**Selecting a crystal with a target band gap from crystals that contain aluminium**

We searched 14 crystals that contain aluminium for a crystal whose band gap equals 3.600 eV to within 0.200 eV, calculating one candidate at a time with PBE+D3(BJ) in CP2K 2026.2. Before the properties were calculated, each structure had been relaxed at the PBE level.

The table below lists the mean atomic mass, known in advance for each candidate.

\begin{tabular}{lrr}
\hline
candidate & structure & mean atomic mass (u) \\
\hline
AlInSe3 & R-3c & 75.74 \\
AlGa3Sb2As2 & Pmm2 & 78.69 \\
AlInS3 & R-3c & 47.60 \\
Al4Pb & R-3m & 63.03 \\
Al2O3 & R-3c & 20.39 \\
AlGaO3 & R-3 & 28.94 \\
Al2Ga3P5 & R3m & 41.80 \\
BaSrAlGa7 & Cm & 74.00 \\
AlGaIn2P4 & Pm & 56.28 \\
Ba3AlAs3 & Cmce & 94.82 \\
LaLuAl2O6 & Pmma & 46.38 \\
Al2CdGeO6 & R3 & 33.50 \\
Al2In3P5 & R3m & 55.33 \\
AlGaCu2O4 & C2/m & 35.97 \\
\hline
\end{tabular}

Earlier results for crystals that contain aluminium had shown a tendency for those with a higher mean atomic mass to have a smaller band gap, and the search made use of this.

The first candidate was AlGaIn2P4, for which the band gap came out as 1.041 eV.

Since the value fell short of the target, the next candidate had a lower mean atomic mass. This was AlGaO3 (28.94 u), which gave 3.684 eV.

With this result, the crystal that was looked for had been found.